Target volume per atom of GeTe (R3m) and the corresponding biaxial strain in the (0001) plane

The question is at which biaxial strain in the (0001) plane the volume per atom of GeTe (R3m) comes to 29.416 Å³, within 0.030 Å³. It was answered by calculations with PBE using CP2K 2026.2. Results can be obtained at 0, +0.75, +1.5 and +2.25 %, and at no other settings.

Initially, a value of 28.743 Å³ was obtained at 0 %. Because stretching a crystal usually gives it more volume, a value that is too low indicates on which side the next setting should lie. Accordingly, +1.5 % was tried, with a result of 29.173 Å³. According to a straight line through the two latest results, the target lies at about +2.35 %. At +2.25 %, the nearest possible setting, 29.398 Å³ was obtained. With this, the target was reached to within the tolerance after three runs in total.